Which of 13 crystals of three elements has a maximum zone-centre phonon frequency without LO shift of 596.12 cm⁻¹, within 50.00 cm⁻¹? To find out, we calculate the maximum zone-centre phonon frequency without LO shift with rev-vdW-DF2 in VASP for one candidate after another.

Each candidate's mean atomic mass is known in advance and appears in the table below.

```
candidate,mean atomic mass (u)
CdCuO2 (P4/mmm),52.0
MgGa2Se4 (R-3m),68.5
B3PN2 (R32),15.2
Ge3Te2Se (P3m1),92.0
AlSiSe (R-3m),44.7
ScHO2 (Cmc2_1),19.5
In2TeSe (R3m),109.1
MgTiSe3 (P4mm),61.8
NbBO4 (Cmmm),28.0
Al2Ge2O5 (P-3m1),31.0
ScB2N3 (R-3c),18.1
Sn2H2S (C2/m),54.3
AlB2N3 (R-3c),15.1
```

The choice is guided by what earlier results show for crystals of three elements: where the mean atomic mass is higher, the maximum zone-centre phonon frequency without LO shift is mostly lower.

Starting with MgTiSe3, we obtain 400.87 cm⁻¹.

The value lies below the target. The next candidate, CdCuO2, has a lower mean atomic mass of 52.0 u and yields 581.45 cm⁻¹.

So this is the crystal that was looked for, and no further candidates need to be checked.